Task: find the biaxial strain in the (0001) plane that brings the density of InCuSe2 (R-3m) to 6.612 g/cm³ (tolerance 0.020 g/cm³). Method: MACE-MPA-0, program: MACE. Admissible settings: -1.5, 0, +1.5 and +3 %. No intermediate values can be computed.

First run: 0 %, result 6.716 g/cm³. The value so far is too high. Since stretching a crystal usually lowers its density, the next run uses +1.5 %. It gives 6.604 g/cm³. This meets the target 6.612 g/cm³ within the tolerance. The search ends, having taken two runs.